## Search over pressure for the mean nearest-neighbour distance of Al2GaP2N (P3m1)

Sought: the pressure that gives Al2GaP2N (P3m1) a mean nearest-neighbour distance of 2.099 Å ± 0.001 Å. Method: PET-OMAD-S+D3(BJ). Program: UPET. Calculations are available only at 0, 1.5, 3 and 4.5 GPa.

Run 1: 0 GPa, result 2.123 Å. The result is too high. The next setting, 3 GPa, was taken on the side indicated by the fact that pressure usually brings the atoms closer together. It gave 2.106 Å.

The straight line through the previous two results meets the target at roughly 4.2 GPa, so the next run is at 4.5 GPa, the closest setting available. It gives 2.099 Å. This meets the target within the tolerance. No further runs were made.